Question: which biaxial strain in the (010) plane gives CaZrTiPbO6 (Pm) a volume per atom of 14.21 Å³, within 0.02 Å³? It is answered by runs with MACE-MPA-0+D3(BJ) in MACE. At settings other than 0, +1, +2 and +3 %, no runs are possible.

A first calculation at 0 % yields 13.90 Å³. So far the result is too low, and stretching a crystal usually gives it more volume. This points to +2 % as the next setting. It gives 14.22 Å³. Here the result meets the target of 14.21 Å³ within the tolerance, and the search is finished. An interpolation between the runs puts exactly 14.21 Å³ at about +1.94 %.